## Finding a wanted band gap among crystals that contain oxygen

Among 13 crystals that contain oxygen, one with a band gap of 6.09 eV is sought. The tolerance is 0.10 eV. Candidates are calculated one after the other with r2SCAN+D3(BJ) in VASP. Before these calculations, the structures had been relaxed with PBEsol.

Each candidate's mean atomic mass is given in the following table.

| candidate | structure | mean atomic mass (u) |
|---|---|---|
| ZnCdC2O6 | R-3 | 30 |
| In2Si2O7 | C2/m | 36 |
| Si2GeSnO8 | Imm2 | 31 |
| SrCaSn2O6 | P4/mmm | 46 |
| GeO2 | P2_13 | 35 |
| Zn3CdO4 | P3m1 | 47 |
| Li4SiO4 | Cmcm | 13 |
| Bi2SeCl2O | P-4m2 | 97 |
| SrCaSn2O6 | Fm-3m | 46 |
| LiAgH2O2 | Pma2 | 25 |
| KSbO3 | R-3 | 42 |
| SnO2 | P6_422 | 50 |
| SiGeO4 | I4_1md | 27 |

Among crystals that contain oxygen, a higher mean atomic mass mostly goes with a smaller band gap. Earlier results show this. The choice of candidate follows from it.

The opening candidate is GeO2, with a result of 3.96 eV. The value falls short. A lower mean atomic mass should help. Li4SiO4 has 13 u and gives 6.14 eV. The match is found. The search ends here, after two runs.